Screening crystals that contain carbon for a target band gap

The aim is to find, among 10 crystals that contain carbon, one with a band gap of 1.678 eV within 0.200 eV. Candidates are calculated one by one using HSE06 in VASP. The geometries used here were obtained from an earlier relaxation with PBE. Each candidate's mean atomic mass has already been determined and is shown in the following table.

```
candidate    structure  mean atomic mass (u)
VIn2CS           P-6m2                 64.93
Si5CN8            R-3m                 18.89
Si3SnC4           P3m1                 31.38
TiC2O6            C222                 18.65
AlAgB4C4          P2/m                 22.61
SrLi4TeC           R3m                 36.43
ZrC        zinc blende                 51.62
Si2CO6              C2                 18.24
Si4GeSnC2           Pm                 40.96
GeCO4            F-43m                 24.77
```

For crystals that contain carbon, earlier calculations indicate that a smaller band gap mostly accompanies a higher mean atomic mass. The candidates are ranked accordingly. The calculation for SrLi4TeC, the first candidate, yields a band gap of 0.451 eV. Since the value is too low, GeCO4 is tried next because of its lower mean atomic mass of 24.77 u. Its result is 4.916 eV. From the last two results, a linear estimate places the target at about 33.23 u in mean atomic mass. Among those left, Si3SnC4 is nearest, with 31.38 u, and returns 1.940 eV. The search ends here without a match. On the basis of the results so far and the rule guiding the search, the wanted crystal should have a mean atomic mass between 31.38 u and 36.43 u, but none of the candidates not yet calculated falls in that range. The closest result was that of Si3SnC4, at 1.940 eV.